The task is to find the share of Ti replaced by Zr at which MgTi2O5 (Cmcm) has a mean nearest-neighbour distance of 2.039 Å, within 0.008 Å. I use rigid-ion Morse in LAMMPS for the calculations. For this exercise, runs are possible at 0, 25, 50, 75 and 100 % only.

I start at 0 % and get 1.886 Å. My first run already used a setting at one end of the range, and its value came out too low. That leaves only settings on one side, so I try 25 % next. It gives 1.925 Å. Drawing a straight line through the last two results, I expect the target near 98 %. I run the closest available setting, 100 %, and get 2.039 Å. The result lies within the tolerance, so I am done after three runs.